### Finding the share of P replaced by As that gives GaIn5P6 (Pm) a chosen formation energy

The aim is to find the share of P replaced by As that gives GaIn5P6 (Pm) a formation energy of −0.2326 eV/atom, to within 0.0010 eV/atom. Runs with LDA in Quantum ESPRESSO 7.5 settle the question. Runs are available only at the following settings: 0, 33.3, 50, 83.3 and 100 %.

At 83.3 %, the starting point, the result is −0.2138 eV/atom. The value is above the target, and a single run cannot tell the direction. A second run at 50 % gives −0.2162 eV/atom. The last step went the right way but not far enough, so the next run goes further, to 33.3 %. It gives −0.2172 eV/atom. The direction was right, but the step was too small. At 0 %, further along, the result is −0.2329 eV/atom. The result lies within the tolerance, and the search is finished.

The table below lists all of these runs in the order in which they were made.

| share replaced (%) | formation energy (eV/atom) |
|---|---|
| 83.3 | −0.2138 |
| 50 | −0.2162 |
| 33.3 | −0.2172 |
| 0 | −0.2329 |